At which share of Pb replaced by Cd does the mean nearest-neighbour distance of PbF2 (fluorite) reach 2.42 Å, within 0.01 Å? Calculations with PBEsol in VASP 6.6.1 answer this. The available settings are 0, 25, 50, 75 and 100 %, and no others.

The first run is at 0 %. It gives 2.55 Å. Run one used an end setting and came out too high. That leaves settings on one side only. Next is 50 %, which gives 2.40 Å. The target is between the values at 0 % and 50 %. We try 25 % and get 2.42 Å. That is close enough. The search took three runs.